The question here is which biaxial strain in the (001) plane gives InBP2 (P-4m2) a volume per atom of 17.8 Å³, within 0.1 Å³. I calculated it with PET-OMAD-S in UPET 0.3.1. The only settings available for runs are 0, +1.5, +3 and +4.5 %.

I began with 0 % and got 17.5 Å³. The result so far is too low. Since stretching a crystal usually gives it more volume, I moved to +3 %, which gives 18.1 Å³.

Drawing a straight line through the last two results puts the target near +1.5 %. So next is +1.5 %, giving 17.8 Å³. That is close enough to 17.8 Å³, so I ended the search here.

Here are all the runs described above, in the order I made them.

| strain (%) | volume per atom (Å³) |
|---|---|
| 0 | 17.5 |
| 3 | 18.1 |
| 1.5 | 17.8 |